**Which share of P replaced by As yields the wanted mean nearest-neighbour distance for AlP (zinc blende)**

Runs with PBEsol in GPAW search for the share of P replaced by As that brings the mean nearest-neighbour distance of AlP (zinc blende) to 2.4615 Å, within 0.0050 Å. The available settings are 0, 16.7, 66.7, 83.3 and 100 %, and nothing in between can be run.

Starting at 83.3 % yields 2.4243 Å. Too low so far. With a single point the direction is unknown, so 16.7 % is tried next, giving 2.3760 Å. The last step went the wrong way. Next comes 100 %, on the other side. It gives 2.4615 Å. Here the search ends, since the result is within the tolerance.